For Ru (hcp), the biaxial strain in the (11-20) plane giving a volume per atom of 13.79 Å³, within 0.03 Å³, was sought. The runs used GFN1-xTB in tblite. Runs were available for -3.6, -2.4, -1.2 and 0 %, and only for these.

Starting at 0 %, the calculation returned 14.05 Å³. It is known that stretching a crystal usually gives it more volume. With the value too high, -2.4 % was chosen next and gave 13.59 Å³. A linear estimate from the last two runs put the target at about -1.4 %. The run was made at -1.2 %, the closest setting available, and gave 13.81 Å³. Since this met the target within the tolerance, the search was complete after three runs.

The table below lists each run described above, in chronological order.

| strain (%) | volume per atom (Å³) |
|---|---|
| 0 | 14.05 |
| -2.4 | 13.59 |
| -1.2 | 13.81 |